The question is at which biaxial strain in the (0001) plane the density of Ge2TeS (R3m) reaches 5.276 g/cm³, within 0.005 g/cm³. I answered it with rev-vdW-DF2 calculations in VASP 6.6.1. You can't pick an arbitrary value here. Runs are possible only at -0.75, 0, +0.75 and +1.5 %.

At −0.75 % the result is 5.342 g/cm³.

At this point the result is too high. The physics helps here: stretching a crystal usually lowers its density. So 0 % is the sensible next step, and it returns 5.310 g/cm³.

Fitting a straight line to the last two runs suggests +0.80 %. The closest setting on offer is +0.75 %, and the result is 5.276 g/cm³.

The result is within the tolerance around the target, which ends the search after three runs.